At which strain along [100] under uniaxial stress does the uniaxial stress of VBrCl (Cm) come to −0.54 GPa, within 0.05 GPa? We answered this with PBE+D3(BJ) calculations in the unnamed code. Only -1, -0.5, +0.5 and +1 % are available as settings for the runs.

A first calculation at +1 % yields 0.51 GPa. It is known that more stretching needs more tensile stress. The result so far was too high, so the next setting was +0.5 %. This gave 0.26 GPa. A straight line through the last two runs reaches the target at about −1.10 %. The nearest available setting is −1 %, which gives −0.53 GPa. This meets the target within the tolerance. The search required three runs.